Strain along [001] under uniaxial stress needed to reach a target uniaxial stress in SnSiO4 (P2_1)

At which strain along [001] under uniaxial stress does the uniaxial stress of SnSiO4 (P2_1) reach -0.09 GPa, within 0.03 GPa? This is answered here by calculations with PBEsol in VASP. The runs were limited to -1.5, -0.75, +0.75 and +1.5 %, and any answer has to be chosen from among these settings.

We begin at +1.5 %, where the calculation gives 0.41 GPa.

The value so far is too high. Since more stretching needs more tensile stress, the next setting to try is -0.75 %, which gives -0.08 GPa.

The value is within the tolerance, which completes the search after two runs.